This search asks which of 9 crystals of the CdI2 type has a density of 9.7 g/cm³ to within 0.2 g/cm³. Candidates are calculated one by one with BLYP+D3(BJ), using GPAW 26.7.0. Each candidate's mean atomic mass is available in advance, as listed below.

| candidate | mean atomic mass (u) |
|---|---|
| HfS2 | 80.9 |
| TiS2 | 37.3 |
| PtS2 | 86.4 |
| TaSe2 | 113.0 |
| SnS2 | 60.9 |
| TaS2 | 81.7 |
| PtSe2 | 117.7 |
| ZrSe2 | 83.1 |
| SnSe2 | 92.2 |

Among crystals of the CdI2 type, a higher mean atomic mass has in earlier results mostly gone with a higher density, and we use this to pick the next candidate.

The first candidate is TiS2, and its density comes out as 3.5 g/cm³.

This is too low, so we go to a crystal with a higher mean atomic mass: TaSe2, whose mean atomic mass is 113.0 u. It gives 9.0 g/cm³.

The result is below the target. Next is PtSe2, with a higher mean atomic mass of 117.7 u, which gives 9.8 g/cm³.

This is the crystal we were after, which ends the search after three runs.